## Setting the biaxial strain in the (110) plane to reach a chosen volume per atom in AlGa3Sb4 (P-43m)

At which biaxial strain in the (110) plane does the volume per atom of AlGa3Sb4 (P-43m) come to 27.53 Å³? We accept results within 0.06 Å³. The calculations use MACE-MPA-0+D3(BJ) in MACE 0.3.16. Only the following settings are possible for the runs: -3.6, -2.4, -1.2 and 0 %.

The first run is at 0 %. It gives 28.75 Å³. The result was too high, so the setting had to change. From physics, stretching a crystal usually gives it more volume. This points to -2.4 %, which gave 27.90 Å³. Fitting a straight line to the last two runs, we expect the target at about -3.4 %. We run at -3.6 %, as close as we can get. The result is 27.51 Å³. This is within the tolerance of the target, so the search ends.